# Setting the mean nearest-neighbour distance of TiN (rock salt) by varying the thickness of a film with (110) faces

At which thickness of a film with (110) faces does the mean nearest-neighbour distance of TiN (rock salt) reach 2.0594 Å, within 0.0020 Å? Runs with PBE in VASP 6.6.1 answer this. Only the settings 6, 7.5, 9 and 10.5 Å are available for calculation, and no values in between can be run.

Starting at 6 Å, the result is 2.0109 Å.

Since the first run already used an end setting and fell short, the remaining candidates all lie on one side of it. Of these, 9 Å was tried next and gave 2.0511 Å.

Still short of the target in the right direction, the search continues at 10.5 Å. It gives 2.0599 Å.

That result is within the tolerance, and the search stops after three runs.

Each run mentioned above appears in the table below, listed in the order it was made.

```
thickness (Å)  mean nearest-neighbour distance (Å)
6                                           2.0109
9                                           2.0511
10.5                                        2.0599
```